The question is at which biaxial strain in the (0001) plane the mean nearest-neighbour distance of InSe (P6_3/mmc) reaches 2.660 Å, within 0.001 Å, and MACE-MPA-0+D3(BJ) calculations in MACE are used to find it. Keep in mind that the available settings are limited to -0.8, 0, +0.8 and +1.6 %.

A first calculation at +1.6 % comes out at 2.676 Å. The value so far is too high, and since stretching a crystal usually moves its atoms apart, the next setting to try is 0 %, which gives 2.660 Å. That is within the tolerance of the target, so the search stops here.